At which pressure does the mean nearest-neighbour distance of CsKICl (P4/mmm) reach 3.30 Å, within 0.01 Å? You answer this with PBEsol+D3 calculations in GPAW 26.7.0. For this task, you pick your runs from 0, 0.5, 1 and 2 GPa and from nothing else.

The first run, at 0 GPa, gives 3.42 Å. The current value is too high. From physics we know that pressure usually brings the atoms closer together, so 0.5 GPa is the sensible next choice. It yields 3.39 Å.

The last two runs, joined by a straight line, suggest about 2.00 GPa. The closest available choice is 2 GPa, and it yields 3.30 Å. This lies within the tolerance, so the search stops.

The table below lists every run described above, in the order in which they were made.

| pressure (GPa) | mean nearest-neighbour distance (Å) |
|---|---|
| 0 | 3.42 |
| 0.5 | 3.39 |
| 2 | 3.30 |